Calculations with PBE+D3(BJ) in VASP are used to find, among 8 sheets that contain zirconium, a crystal whose band gap equals 0.73 eV to within 0.03 eV. Only one candidate is calculated at a time.

The following table lists the mean nearest-neighbour distance of the candidates as determined in earlier calculations.

| candidate | form | mean nearest-neighbour distance (Å) |
|---|---|---|
| Zr2HfSe6 | single layer | 2.6760 |
| ZrPtTe2Se2 | single layer | 2.6219 |
| ZrNCl | 3 layers | 2.3358 |
| ZrHfSe2S2 | 3 layers | 2.5826 |
| ZrSnTe2Se2 | 2 layers | 2.7796 |
| Zr2HfTiS8 | single layer | 2.4257 |
| ZrHfTeSe3 | single layer | 2.7005 |
| Zr2TeSe3 | 2 layers | 2.7149 |

Among sheets that contain zirconium, earlier results indicate that the band gap is mostly smaller where the mean nearest-neighbour distance is larger. This trend was used in selecting candidates.

The calculation for Zr2HfSe6, chosen as the first candidate, gives 0.41 eV. As the value falls short of the target, a candidate with a smaller mean nearest-neighbour distance is chosen, namely ZrHfSe2S2 (2.5826 Å), which yields 0.50 eV. From a linear estimate, a mean nearest-neighbour distance of about 2.3439 Å is expected to give the target. The calculation is therefore performed for ZrNCl (2.3358 Å), the closest remaining candidate, giving 1.80 eV. Since the value is too high, the search moves to a larger mean nearest-neighbour distance. For Zr2HfTiS8, with 2.4257 Å, 0.79 eV is obtained. The search for a crystal with 0.73 eV was ended after four runs. The results indicate that such a crystal should have a mean nearest-neighbour distance between 2.4257 Å and 2.5826 Å, yet the untried candidates all lie outside this range. The closest result is that of Zr2HfTiS8, 0.79 eV.